**Matching a target electron affinity within films that contain antimony**

We search 11 films that contain antimony for an electron affinity of 4.40 eV within 0.02 eV, computing one candidate at a time with LDA in VASP. Before these calculations, another method, PBE, relaxed the structures.

The following table shows, for each candidate, the band gap that earlier calculations report.

| candidate | crystal structure | film | band gap (eV) |
|---|---|---|---|
| Ge2BiSbTe5(010) | Cm | 12.3 Å | 0.5 |
| GaInSbAs(11-20) | P3m1 | 8.7 Å | 0.8 |
| Sn2Sb2Se5(010) | Cm | 5.9 Å | 1.1 |
| BiSb2I2Br(100) | P2_1 | 8.7 Å | 1.1 |
| Al3Ga2SbAs4(11-20) | R3m | 8.3 Å | 0.9 |
| AlGaSbAs(11-20) | P3m1 | 4.2 Å | 1.6 |
| GaAlSb2(11-20) | R3m | 4.4 Å | 1.1 |
| InSb(110) | zinc blende | 14.1 Å | 0.3 |
| Ga3Sb2As(010) | Imm2 | 12.9 Å | 0.2 |
| Bi2Sb2Te3Se3(010) | Cm | 8.4 Å | 0.8 |
| GaSb(110) | zinc blende | 4.4 Å | 0.8 |

Among films that contain antimony, those with a larger band gap mostly have a smaller electron affinity in earlier results, and this guides our choice.

The search begins with Ge2BiSbTe5(010). The calculation yields an electron affinity of 4.32 eV. That is too low, so the next candidate has a smaller band gap: InSb(110), with 0.3 eV. It gives 4.41 eV. The value is close enough to 4.40 eV, so this crystal is the answer.